Here I looked for the biaxial strain in the (110) plane that gives CsAu (CsCl type) a strain normal to the plane of -0.9 %, allowing a deviation of 0.2 %. All runs used PBEsol in Quantum ESPRESSO 7.5. Keep in mind that we can only run the calculations at -2.4, -1.2, +1.2 and +2.4 %, so the answer has to be one of those settings.

I started at +2.4 %, which gives -1.5 %. The current result is too low, and a crystal that is stretched in a plane usually gets thinner across it. Putting those two together, the next setting to try was -1.2 %. It gave 0.8 %. A linear estimate from the last two runs suggests +1.5 %. I ran the nearest available setting, +1.2 %, and got -0.8 %. This is close enough to the target of -0.9 %, and the search ends after three runs.